# Finding the pressure that gives Pb6Se5S (C2/m) a chosen lattice parameter a

Here we look for the pressure at which the lattice parameter a of Pb6Se5S (C2/m) equals 7.48 Å, within 0.01 Å, based on SevenNet-l3i5 calculations in SevenNet 0.13.0. Runs are available only at the following settings: 0, 1, 2 and 4 GPa.

The first calculation is done at 0 GPa and comes out at 7.57 Å.

At this point the value is too high. We know that pressure usually shortens the lattice parameters. Following that, the next choice is 2 GPa, and the result is 7.48 Å. That is within the tolerance, so the search ends here.